The mean nearest-neighbour distance of CuBr2 (C2/m) as a function of biaxial strain in the (001) plane

We ask at which biaxial strain in the (001) plane the mean nearest-neighbour distance of CuBr2 (C2/m) reaches 2.401 Å, within 0.001 Å. r2SCAN+D3(BJ) calculations in VASP answer this. Calculations are available only at -1.6, -0.8, 0, +0.8 and +1.6 %.

At 0 %, the result is 2.408 Å.

The current result is too high. It is known that stretching a crystal usually moves its atoms apart. The search therefore moves to -0.8 %, which gives 2.405 Å.

A linear estimate from the last two runs gives about -1.87 %. We run at -1.6 %, the closest setting, and obtain 2.401 Å.

The result lies within the tolerance. The search ends after three runs.